We searched among 10 crystals of space group I-4 for one with a mean nearest-neighbour distance of 1.827 Å, within 0.030 Å, calculating the mean nearest-neighbour distance with AM05 in VASP 6.6.1 for one candidate at a time. As a guide to the search, the table below lists the mean atomic mass of each candidate, which is already known.

```json
[
  {"candidate": "Ga2CdS4", "mean atomic mass (u)": 54},
  {"candidate": "Zr2TiGeO8", "mean atomic mass (u)": 36},
  {"candidate": "Na2AlGaS4", "mean atomic mass (u)": 34},
  {"candidate": "Ga2CdO4", "mean atomic mass (u)": 45},
  {"candidate": "GaInHgTe4", "mean atomic mass (u)": 128},
  {"candidate": "Ga2CdTe4", "mean atomic mass (u)": 109},
  {"candidate": "Hf2SiGeO8", "mean atomic mass (u)": 49},
  {"candidate": "SiGeO4", "mean atomic mass (u)": 27},
  {"candidate": "LuYV2O8", "mean atomic mass (u)": 41},
  {"candidate": "Ga2CdSe4", "mean atomic mass (u)": 81}
]
```

The choice of candidates was guided by earlier results for crystals of space group I-4, in which a higher mean atomic mass mostly goes together with a larger mean nearest-neighbour distance.

1. The first candidate, Ga2CdSe4, gives a mean nearest-neighbour distance of 2.458 Å.
2. This is above the target, so we turned to a crystal with a lower mean atomic mass, namely SiGeO4 (27 u), which gives 1.653 Å.
3. Going by a linear estimate through the last two results, the target lies at a mean atomic mass near 39 u. Among the remaining crystals, LuYV2O8 is closest with 41 u, and it gives 1.830 Å.

LuYV2O8 meets the target with 1.830 Å, after three runs in total.